## Finding the biaxial strain in the (0001) plane at which ZrTa6C7 (R-3m) reaches a target in-plane stress

This section asks which biaxial strain in the (0001) plane gives ZrTa6C7 (R-3m) an in-plane stress of 8.34 GPa, within 1.00 GPa, and answers it with PBEsol calculations in the unnamed plane-wave code. Calculations can be done at -1.5, -0.75, +0.75 and +1.5 % and at no other setting.

At -1.5 %, the first run gives -10.00 GPa. It is known that more stretching needs more tensile stress. With the current value too low, the search continues at +0.75 %, which yields 4.64 GPa.

A linear estimate from the last two runs puts the target at about +1.32 %. The nearest available setting, +1.5 %, gives 9.03 GPa. With this value the target of 8.34 GPa is met, and no further run is needed.